The aim is to find which of 10 crystals of space group P3m1 has an elastic constant C13 of 10.1 GPa, within 1.0 GPa. The elastic constant C13 is calculated for one candidate at a time with LDA in CP2K 2026.2.

Values of mean nearest-neighbour distance from earlier calculations are collected for all candidates in the following table.

\begin{tabular}{lr}
\hline
candidate & mean nearest-neighbour distance (Å) \\
\hline
Ge2SnSe3 & 2.7100 \\
GaIn3Se4 & 2.5828 \\
HgCdTe2 & 2.7978 \\
Ti2Se3S & 2.4701 \\
B3SbAsP & 2.0197 \\
Al3AsP2 & 2.3637 \\
Si3Ge2Sn & 2.3962 \\
ScAlP2 & 2.3932 \\
CdPbI4 & 3.0709 \\
Ga3AsP2 & 2.3527 \\
\hline
\end{tabular}

For crystals of space group P3m1, earlier results show that a larger mean nearest-neighbour distance mostly goes with a lower elastic constant C13, and the choice of candidates followed this trend.

The first candidate is Ga3AsP2, and its elastic constant C13 comes out as 39.6 GPa. The result is above the target, so we choose a crystal with a larger mean nearest-neighbour distance, namely HgCdTe2 (2.7978 Å). It gives 30.7 GPa. Because this is too high, we move to a larger mean nearest-neighbour distance and calculate CdPbI4, whose mean nearest-neighbour distance is 3.0709 Å. This gives 10.4 GPa. This crystal is therefore the one the search was looking for.